This section searches for the pressure at which NbGa3 (I4/mmm) has a volume per atom of 14.94 Å³, within 0.07 Å³. The runs use PBEsol in the unnamed plane-wave code. At present, the runs are limited to 0, 5, 10 and 15 GPa.

At 0 GPa, the starting run gives 15.44 Å³. The value so far is too high. Since pressure lowers the volume per atom, the next run uses 10 GPa, which gives 14.50 Å³. The last two runs, joined by a straight line, point to about 5.3 GPa. The nearest setting available is 5 GPa, and it gives 14.93 Å³. With the target of 14.94 Å³ met within the tolerance, the search ends.

In the order in which they were made, the runs described above are as follows.

```
pressure (GPa)  volume per atom (Å³)
0                              15.44
10                             14.50
5                              14.93
```